## Finding the biaxial strain in the (001) plane that gives Ni3RuSiGe3 (Pm) a chosen mean nearest-neighbour distance

The goal is a mean nearest-neighbour distance of 2.393 Å for Ni3RuSiGe3 (Pm), with a tolerance of 0.002 Å. We vary the biaxial strain in the (001) plane and calculate each case with PBE in SIESTA. The available settings are limited to -2.4, -1.2, 0, +1.2 and +2.4 %. Other settings cannot be computed.

A first calculation at 0 % gives 2.384 Å. Here the result is too low. Since stretching a crystal usually moves its atoms apart, we can tell where to look rather than guess. The next run uses +1.2 %, and it yields 2.393 Å. The run at +1.2 % gives 2.393 Å, which is close enough to 2.393 Å. The search ends after two runs.